# Which of the crystals that contain oxygen has the wanted density

You want to know which of 12 crystals that contain oxygen comes to a density of 7.6 g/cm³, give or take 0.1 g/cm³. I work through them one at a time with PET-OMat-S in UPET 0.3.1.

For each candidate, the mean atomic mass is already known. The table gives it.

```
candidate,structure,mean atomic mass (u)
Ba2TaSbO6,P4/mmm,67
Ru3O4,Fd-3m,52
Hf2MnZnO6,R3,57
BaHfGa2O6,I-42m,55
ZrHfTi2O8,P1,41
RbScHf2O6,Amm2,58
KTlO2,R-3m,69
VPb2SbO6,Amm2,68
MgZnSi2O6,Cm,24
CdCu2O3,I-4m2,48
Zr3SiO8,C2/m,36
MoO3,P6/mmm,36
```

For crystals that contain oxygen, earlier results show the mean atomic mass and the density mostly rising together. I use this to pick the next candidate. I start with Hf2MnZnO6, which gives 7.8 g/cm³. Since the result lies above the target, I pick Ru3O4, whose mean atomic mass is lower at 52 u. It gives 7.5 g/cm³. This meets the target 7.6 g/cm³ within the tolerance, and the search ends with this crystal.